Matching a target estimated Vickers hardness within crystals that contain boron

Which of 11 crystals that contain boron has an estimated Vickers hardness of 39.17 GPa, within 1.00 GPa? You calculate the estimated Vickers hardness for one candidate at a time with PBE in Quantum ESPRESSO 7.5.

The table below lists the bulk modulus of each candidate, taken from earlier calculations.

| candidate | bulk modulus (GPa) |
|---|---|
| AlB2SbP2 (P3m1) | 101 |
| AlB2PN2 (P3m1) | 204 |
| BP (zinc blende) | 162 |
| B4P3N (P-43m) | 186 |
| B6AsP2N3 (P31m) | 203 |
| B4PN3 (Cm) | 277 |
| B4PN3 (P-43m) | 276 |
| BSb (zinc blende) | 98 |
| Ga3BP4 (P-43m) | 91 |
| BN (wurtzite) | 372 |
| Al2B3PN4 (Imm2) | 227 |

We pick candidates with a simple rule that holds for crystals that contain boron: a higher bulk modulus usually comes with a higher estimated Vickers hardness.

The search begins with BP. The calculation yields an estimated Vickers hardness of 24.49 GPa.

That is too low, so the next candidate has a higher bulk modulus: Al2B3PN4, with 227 GPa. It gives 25.88 GPa.

The result lies below the target. You move to a higher bulk modulus and pick B4PN3 (Cm) (277 GPa), which yields 39.16 GPa.

The value is close enough to 39.17 GPa, so this crystal is the answer.